This search targets a volume per atom of 26.223 Å³, within 0.040 Å³, for GaInAs2 (P-4m2), varying the biaxial strain in the (001) plane. All runs use PBE in GPAW 26.7.0. Runs can be performed at -1.5, -0.75, 0, +0.75 and +1.5 %, and at no other setting.

The search starts at 0 %, with a result of 26.639 Å³.

It is known that stretching a crystal usually gives it more volume. As the value was too high, the search moved to -1.5 %, and the result was 26.218 Å³. This is within the tolerance, and the search was stopped after two runs.